Finding the right shear strain between [100] and [001] for the mean nearest-neighbour distance of NbAs (I4_1md)

In this part we want to find the shear strain between [100] and [001] at which the mean nearest-neighbour distance of NbAs (I4_1md) reaches 2.5686 Å, within 0.0009 Å. To answer this we ran calculations with N12 in VASP. The runs were limited to 0, +1.8, +3.6 and +5.4 %, so no other settings were available to us.

At 0 %, the result is 2.5794 Å. The value from the first run, at the extreme setting, was too high. With only one direction left to go, we moved on to +3.6 %. This run gave 2.5683 Å. That is within the tolerance, so the search stops here.